# Screening of crystals that contain indium for a wanted minimum direct gap

The search concerns 10 crystals that contain indium, of which one with a minimum direct gap of 1.17 eV (within 0.06 eV) is wanted. Each minimum direct gap is calculated separately with LDA in VASP 6.6.1. All calculations were performed on structures relaxed with r2SCAN.

For every candidate, the mean atomic mass is already available, as listed below.

```
candidate          mean atomic mass (u)
InGaZnO4 (R3m)                       45
InPbAsSe (R3m)                      119
YIn3O6 (R3)                          53
GaIn2P3 (P3m1)                       65
In2S3 (C2/m)                         65
YAl2InO6 (Cm)                        35
YIn4N5 (C2/m)                        62
InCu7O4 (C2/m)                       52
AlGa2InP4 (R3m)                      51
MgIn4HgS8 (F-43m)                    67
```

Earlier results for crystals that contain indium show that a higher mean atomic mass mostly goes with a smaller minimum direct gap. This is used to guide the choice.

1. The search starts with GaIn2P3, giving 0.44 eV.
2. As the value is too low, InGaZnO4 is calculated next, its mean atomic mass being lower at 45 u. The result is 1.18 eV.

This crystal is therefore the one sought, and the search is ended.